The density of Ru3WO8 (R-3) is to reach 8.733 g/cm³ within 0.010 g/cm³. The biaxial strain in the (0001) plane needed is found by calculations with PET-OMAD-S in UPET 0.3.1. Calculations can be run at 0, +0.8, +1.6 and +2.4 % and at no other settings.

First run at 0 % gives 8.889 g/cm³.

The result is too high, and stretching a crystal usually lowers its density. The search therefore continues with +1.6 %, giving 8.733 g/cm³. That matches 8.733 g/cm³ within tolerance, and the search stops here, after two runs.